The question now is at which biaxial strain in the (001) plane the strain normal to the plane of NiSi (Pnma) reaches -1.155 %, to within 0.200 %. I answer it with PBEsol calculations in VASP 6.6.1. The runs I have available cover -1.6, -0.8, +0.8 and +1.6 % and nothing in between.

I begin at -1.6 %, which gives 1.714 %. I have a value that is too high. Because a crystal that is stretched in a plane usually gets thinner across it, the next setting to try is -0.8 %, and it yields 0.838 %. A linear estimate based on the last two runs points to about +1.02 %. At +0.8 %, the nearest available setting, the result is -0.850 %. I have not gone far enough yet, although the direction is right. At +1.6 % I get -1.718 %. I cannot reach -1.155 % with the settings available. The neighbours +0.8 % and +1.6 % bracket it without either being within the tolerance. My best choice is +0.8 %, with -0.850 %, and a straight line between the two results suggests about +1.08 %.

The next table gathers the runs described so far, listed in the order I ran them.

```
strain (%)  normal strain (%)
-1.6                    1.714
-0.8                    0.838
0.8                    -0.850
1.6                    -1.718
```